### Selection of a crystal with a chosen elastic constant C33 from crystals that contain tin

Among 10 crystals that contain tin, one is sought whose elastic constant C33 equals 46.28 GPa to within 5.00 GPa. Candidates are calculated one by one with r2SCAN in GPAW.

Values of the formation energy from earlier calculations are given below for all candidates.

```
candidate   structure  formation energy (eV/atom)
Ga2CdSnAs4      I-42m                     -0.3100
MgSnPbS3         P3m1                     -0.8670
CdSnP2          I-42d                     -0.1856
GeSnTe2        P4/mmm                     -0.0963
Be2GeSnP4         I-4                     -0.3133
KSnAs          P6_3mc                     -0.4998
Si3Sn            P3m1                      0.1506
In2CdSnAs4      I-42m                     -0.3027
SrSn2          P6/mmm                     -0.4626
GeSnS2         P4/mmm                     -0.2429
```

The choice is guided by earlier results for crystals that contain tin. In these, a higher formation energy mostly accompanies a higher elastic constant C33. In2CdSnAs4 is calculated first and gives an elastic constant C33 of 79.85 GPa. Since the value is too high, the search moves to a lower formation energy. KSnAs, with -0.4998 eV/atom, gives 43.01 GPa. This is the crystal sought. The search ends after two runs.